Calculations with PBE in VASP are used to locate the biaxial strain in the (001) plane at which the band gap of MgZnO2 (P4/mmm) equals 1.32 eV to within 0.01 eV. Runs are available only at 0, +1, +2 and +3 %.

At +3 %, the starting point, the result is 1.15 eV. The starting run, at the edge of the range, returned a value below the target. This leaves settings on a single side. The run with +1 % follows and yields 1.33 eV. The value falls inside the tolerance, and the search ends here. Between the runs, the interpolated setting for exactly 1.32 eV is about +1.11 %.